Calculations with r2SCAN+rVV10 in VASP 6.6.1 were used to establish the pressure at which Ni2CuSn (F-43m) attained a change in volume per atom of -2.433 %, with a tolerance of 0.100 %. The grid of settings comprised 1.5, 3, 4.5 and 6 GPa only.

The initial setting was 1.5 GPa, giving -0.852 %. Since the result from the extreme setting used first was too high, all remaining candidates lay on one side of it. The run with 4.5 GPa followed and yielded -2.437 %. This was within the tolerance, and the search ended. Between the runs, interpolation gave about 4.49 GPa as the setting for exactly -2.433 %.